We searched for the biaxial strain in the (001) plane that brings the volume per atom of Si3GeC2 (Imm2) to 12.86 Å³ within 0.04 Å³, using r2SCAN in VASP 6.6.1. The possible settings are -3, -2, -1 and 0 %, and no others.

Starting at 0 %, we obtain 13.12 Å³. The value so far is too high. Since stretching a crystal usually gives it more volume, the next setting is -2 %, which gives 12.78 Å³. The target lies between the results at -2 % and 0 %, so the next run is at -1 %. It gives 12.96 Å³. Neither -2 % nor -1 %, which are neighbours among the available settings, gives a result within tolerance, although 12.86 Å³ lies between the two. The nearest result is 12.78 Å³, from -2 %. Interpolating linearly gives about -1.6 %.